**Finding the biaxial strain in the (100) plane that gives AlGa6N7 (C2/m) a chosen volume per atom**

For AlGa6N7 (C2/m), we search for the biaxial strain in the (100) plane that gives a volume per atom of 9.33 Å³, within 0.01 Å³, using r2SCAN as implemented in the unnamed code. We compute this quantity only at -0.5, 0, +0.5 and +1 %.

A first calculation at -0.5 % gives 9.17 Å³. Because stretching a crystal usually gives it more volume and the present value is too low, we choose +0.5 % as the next setting. It gives 9.27 Å³.

The straight line through the two most recent points crosses the target at roughly +1.10 %. Running at +1 %, as close as the settings allow, gives 9.33 Å³. We reach the target at +1 %, where the calculation gives 9.33 Å³.